Task: find which of 13 crystals of space group I4_1md has a formation energy of −1.0482 eV/atom, within 0.1000 eV/atom. The formation energy is calculated for one candidate at a time with PBEsol in GPAW. The following volumes per atom come from earlier calculations on the candidates.

```json
[
  {"candidate": "TaVO4", "volume per atom (Å³)": 10.9},
  {"candidate": "HfTiO4", "volume per atom (Å³)": 11.5},
  {"candidate": "In2Te3", "volume per atom (Å³)": 40.1},
  {"candidate": "Sb2Te3", "volume per atom (Å³)": 33.3},
  {"candidate": "SnSiO4", "volume per atom (Å³)": 10.0},
  {"candidate": "ScTaO4", "volume per atom (Å³)": 11.8},
  {"candidate": "BaSiGe", "volume per atom (Å³)": 26.1},
  {"candidate": "NbNO", "volume per atom (Å³)": 12.9},
  {"candidate": "HfSiO4", "volume per atom (Å³)": 10.3},
  {"candidate": "TiRuO4", "volume per atom (Å³)": 10.3},
  {"candidate": "HfVO4", "volume per atom (Å³)": 11.1},
  {"candidate": "YRhAs", "volume per atom (Å³)": 19.5},
  {"candidate": "TiMoN", "volume per atom (Å³)": 11.8}
]
```

In earlier results on crystals of space group I4_1md, volumes per atom and formation energies mostly rise together, a larger volume per atom going with a higher formation energy. The search relies on this.

The first candidate is HfVO4, with a formation energy of −2.8662 eV/atom. This is too low, so the next candidate has a larger volume per atom: Sb2Te3, with 33.3 Å³. It gives 0.1128 eV/atom. A straight line through the last two results puts the target at a volume per atom of about 24.6 Å³. Of the remaining candidates, BaSiGe comes nearest (26.1 Å³) and gives −0.4605 eV/atom. Linear estimate: volume per atom of about 18.7 Å³. Nearest remaining candidate: YRhAs (19.5 Å³), giving −1.1041 eV/atom. This is the crystal being looked for. The search ends after four runs.